Effect of biaxial strain in the (0001) plane on the in-plane stress of MgZn3O4 (P3m1)

Goal: find the biaxial strain in the (0001) plane at which MgZn3O4 (P3m1) has an in-plane stress of -2.2 GPa, within 0.2 GPa. We use PET-MAD-S 1.6 calculations in UPET 0.3.1. Values are available at -1, -0.5, +0.5 and +1 %. Other settings have no entries.

Run 1 is at +0.5 %. The result is 1.1 GPa.

Because more stretching needs more tensile stress, a value that is too high calls for a move to -1 %. The run with -1 % gives -2.3 GPa.

That is within the tolerance. In total the search took two runs.

The runs can be interpolated. This puts exactly -2.2 GPa at about -0.956 %.